At which thickness of a film with (101) faces does the maximum atomic spin moment of FePt (P4/mmm) reach 3.058 μB, to within 0.002 μB? Calculations with PBE in SIESTA 5.4.2 are used to find out. The geometries were not relaxed with the method used here but beforehand with PBEsol. A run may be requested at 4.4, 8.7, 13.1 and 17.5 Å, but not at any other setting.

A first calculation at 8.7 Å yields 3.066 μB. That is too high, and one run does not show which way to go, so a second run is made at 4.4 Å. It gives 3.187 μB. The last step went the wrong way, so the next run is at 13.1 Å, on the other side. It gives 3.064 μB. The last step went the right way but not far enough, so the next run is at 17.5 Å, further on. It gives 3.058 μB. The result falls within the tolerance, so no further runs are needed. In all, four runs were made.